**Matching a target effective electron mass within a set of crystals that contain nitrogen**

The question here is which of 14 crystals that contain nitrogen has an effective electron mass of 0.159 mₑ, within 0.030 mₑ, where the effective electron mass is calculated with AM05 in SIESTA one candidate at a time.

We start from the band gap of each candidate, which earlier calculations provide, as shown in the following table.

```
candidate          band gap (eV)
SrMg2N2 (P4mm)               1.2
AlN (wurtzite)               4.2
Na2PNO6 (Pm)                 2.9
AlGaIn2N4 (I-4)              1.1
KLaBrN (R3m)                 2.2
SiGe2Sn3N8 (Pm)              0.9
InBN2 (R3m)                  0.9
NaNF6 (Fm-3m)                1.6
Ti2SN2 (Cmc2_1)              1.3
Sc2AlGaN4 (P-1)              0.9
Li3N (P6/mmm)                1.0
ScAlGa3InN6 (Cm)             1.7
Mg4AsNCl2 (I-4m2)            1.1
Li2CN2 (I4/mmm)              3.9
```

Earlier results for crystals that contain nitrogen show that those with a larger band gap mostly have a larger effective electron mass, and this guides which candidate to try next.

A first calculation for AlN gives an effective electron mass of 0.301 mₑ. Because the result is too high, we choose Li2CN2 next, whose band gap of 3.9 eV is smaller. Its value is 0.931 mₑ. For Li2CN2 the result went away from the target despite its band gap, a reminder that the rule of thumb is only rough. The search continues. Because the result is too high, we choose ScAlGa3InN6 next, whose band gap of 1.7 eV is smaller. Its value is 0.204 mₑ. The linear estimate from the last two results is a band gap of about 1.6 eV, so we take NaNF6, whose band gap of 1.6 eV is nearest among those left. It gives 1.357 mₑ. Contrary to the rule of thumb, NaNF6 takes us further from the target, which shows that the band gap alone does not decide the outcome. We carry on from here. Because the result is too high, we choose InBN2 next, whose band gap of 0.9 eV is smaller. Its value is 0.172 mₑ. This is the crystal we were looking for, so the search ends here, after five runs.